The question addressed here is which of 11 crystals that contain nitrogen reaches a minimum direct gap of 0.87 eV, allowing a deviation of 0.10 eV. Candidates were calculated singly with rev-vdW-DF2 in Quantum ESPRESSO. All calculations start from structures relaxed with PBEsol. Each candidate is listed below together with its known mean atomic mass.

| candidate | mean atomic mass (u) |
|---|---|
| ScAlN2 (R3m) | 25 |
| AlBN2 (R3m) | 16 |
| GaAlN2 (R3m) | 31 |
| YAlN2 (R3m) | 36 |
| Zr3N4 (Fd-3m) | 47 |
| Ge3N4 (Fd-3m) | 39 |
| ScInN2 (P4/mmm) | 47 |
| HfSn5N8 (F-43m) | 63 |
| CdCN2 (R-3m) | 38 |
| InAlN2 (R3m) | 42 |
| Hf3N4 (Fd-3m) | 84 |

In earlier results for crystals that contain nitrogen, crystals with a higher mean atomic mass have mostly shown a smaller minimum direct gap. This observation is used to choose among the candidates.

The value obtained for CdCN2, the starting candidate, is 2.30 eV. To lower the result, a candidate with a higher mean atomic mass is needed. Zr3N4, at 47 u, gives 0.73 eV. As the result falls short of the target, the search moves to a lower mean atomic mass. The next candidate, InAlN2 (42 u), yields 0.81 eV. This crystal meets the target within the tolerance and is the one sought.